Calculations with PET-OMAD-S, done in UPET, are used to find the pressure at which the longitudinal speed of sound of Au (fcc) comes to 3.24 km/s, within a tolerance of 0.03 km/s. For reference, the available settings are 0, 3, 6 and 12 GPa, and no others.

The first run, at 0 GPa, gives 3.09 km/s. Since the first run already used the outermost setting and fell short, only one side of the range is left to try. With 6 GPa, the value comes out at 3.39 km/s. A straight line through the last two runs reaches the target at about 3.0 GPa. The nearest available setting is 3 GPa, which gives 3.23 km/s. That is close enough to the target of 3.24 km/s, and the search stops here.